For Ge2SeS (Pmc2_1), the band gap depends on the biaxial strain in the (001) plane. Using rev-vdW-DF2 in Quantum ESPRESSO 7.5, we search for the biaxial strain in the (001) plane that gives 1.14 eV, within 0.01 eV. Consider only -1.2, 0, +1.2 and +2.4 %, since runs at any other setting are not possible here.

The run at -1.2 % returns 0.67 eV. The first value is too low, and it was obtained at an end of the range. Only one direction is left. Setting +1.2 % gives 1.14 eV. The value is accepted. In total, two runs were made.